You wanted to know what biaxial strain in the (111) plane brings the mean nearest-neighbour distance of BaS (rock salt) to 3.221 Å, give or take 0.002 Å. I ran r2SCAN calculations in VASP to find out. Bear in mind that the only settings available for runs are -1.5, -0.75, 0, +0.75 and +1.5 %.

The first run, at 0 %, gave 3.211 Å. Because stretching a crystal usually moves its atoms apart, a value that is too low tells you which side of the range to search. I therefore went to +0.75 % and got 3.220 Å. That falls within the tolerance, so no further runs were needed.